Which of 9 crystals that contain platinum has a maximum atomic spin moment of 1.806 μB, within 0.020 μB? The maximum atomic spin moment is calculated for one candidate at a time with PBE+D3(BJ) in VASP 6.6.1.

The table below lists the mean nearest-neighbour distance of each candidate, taken from earlier calculations.

```
candidate        mean nearest-neighbour distance (Å)
VPtSe3S (Pm)                                  2.4210
PtReSeS3 (P3m1)                               2.4286
VPt2Te6 (C2/m)                                2.6977
VPt3Se8 (P-3m1)                               2.5152
VPtSe4 (P-3m1)                                2.5129
HfVPtSe6 (P3m1)                               2.5621
VPtTe2Se2 (Pm)                                2.5584
VPt2Se6 (P-3m1)                               2.5184
VPt3S8 (P2/m)                                 2.3828
```

Since earlier results for crystals that contain platinum show a larger maximum atomic spin moment mostly where the mean nearest-neighbour distance is larger, the candidates are chosen with this in mind. The search begins with VPtSe3S, which gives 1.083 μB. Too low. Moving to a larger mean nearest-neighbour distance, the next choice is HfVPtSe6 (2.5621 Å), which yields 1.400 μB. With the value below the target, VPt2Te6 is tried next for its larger mean nearest-neighbour distance of 2.6977 Å. The result is 1.795 μB. VPt2Te6 meets the target with 1.795 μB, after three runs.